### Screening crystals with the Heusler structure for a target elastic constant C44

We looked for a crystal with an elastic constant C44 of 111.18 GPa, within 2.00 GPa, among 8 crystals with the Heusler structure. Each candidate was calculated in turn with HSE06 in the unnamed plane-wave code.

The table below lists the mean nearest-neighbour distance of the candidates, taken from earlier calculations.

| candidate | mean nearest-neighbour distance (Å) |
|---|---|
| LiCo2Si | 2.330 |
| Ta2IrW | 2.767 |
| TiTaW2 | 2.767 |
| Al2NiRh | 2.536 |
| V2CrFe | 2.470 |
| Al2NiCu | 2.525 |
| FeCo2Ge | 2.476 |
| V2FeMo | 2.546 |

For crystals with the Heusler structure, earlier work had found that the elastic constant C44 tended to be lower when the mean nearest-neighbour distance was larger. This served as a guide in choosing candidates.

The first crystal calculated was TiTaW2. Its elastic constant C44 came out at 64.54 GPa.

Since the result was too low, the search moved to Al2NiCu, a crystal with a smaller mean nearest-neighbour distance of 2.525 Å. Its value was 115.06 GPa.

A straight line through the two most recent results met the target at a mean nearest-neighbour distance of about 2.544 Å. Since V2FeMo came nearest with 2.546 Å, it was taken next and gave 98.48 GPa.

This was too low, so a crystal with a smaller mean nearest-neighbour distance was taken next: Al2NiRh, whose mean nearest-neighbour distance was 2.536 Å. It gave 112.44 GPa.

This crystal matched the target, and the search was complete after four runs.